Task: among 9 crystals of space group Fm-3m, find one with a density of states near the Fermi level of 0.854 states/eV per atom, within 0.010 states/eV per atom. Each candidate is calculated separately with optB88-vdW in VASP.

The table below lists the volume per atom of every candidate, taken from earlier calculations.

| candidate | volume per atom (Å³) |
|---|---|
| Y6Al2O | 24.034 |
| SrMg3 | 28.025 |
| LaMg3 | 26.059 |
| Sr2MnCoO6 | 11.130 |
| Y6Al2N | 24.276 |
| YMg3 | 24.072 |
| CaMg3 | 25.639 |
| Y6Al2C | 25.010 |
| Ni3Sn | 13.036 |

In earlier results for crystals of space group Fm-3m, crystals with a larger volume per atom mostly show a lower density of states near the Fermi level. That is the rule used here to select candidates.

The search begins with Y6Al2N, whose density of states near the Fermi level is 0.741 states/eV per atom. With the value below the target, Y6Al2O is chosen for its smaller volume per atom of 24.034 Å³. It yields 0.850 states/eV per atom. So Y6Al2O is the answer, with 0.850 states/eV per atom, found after two runs.